# Finding the right band gap among crystals of space group I-4 that contain oxygen

Looking for a band gap of 2.49 eV within 0.09 eV among 13 crystals of space group I-4 that contain oxygen, calculating one candidate at a time with LDA in VASP. The candidates with their known mean atomic mass:

| candidate | mean atomic mass (u) |
|---|---|
| Ca2WMoO8 | 41 |
| SrCaZrTiO6 | 36 |
| SiGeSn2O8 | 39 |
| SrHfTiPbO6 | 62 |
| BaSrAgSbO6 | 55 |
| YTi2NbO8 | 34 |
| ZrHf2TiO8 | 52 |
| MgSO4 | 20 |
| YNbSi2O8 | 30 |
| SrZrTiPbO6 | 53 |
| Zr2SiGeO8 | 34 |
| Zr2HfTiO8 | 45 |
| BaCaHfTiO6 | 50 |

For crystals of space group I-4 that contain oxygen, past results show mean atomic mass and band gap mostly moving in opposite directions: a higher mean atomic mass, a smaller band gap. That steers the search.

We started with SrCaZrTiO6. Its band gap comes out at 2.88 eV. Since the value exceeds the target, the next candidate is Ca2WMoO8, whose mean atomic mass is higher at 41 u. Its result is 3.52 eV. That went the wrong way for Ca2WMoO8. Mean atomic mass clearly isn't the whole story, but the search goes on. Since the value exceeds the target, the next candidate is ZrHf2TiO8, whose mean atomic mass is higher at 52 u. Its result is 3.37 eV. The last result is above the target, so the search moves to a higher mean atomic mass. SrHfTiPbO6, with 62 u, gives 2.45 eV. So this crystal is the one the search was after. Done after four runs.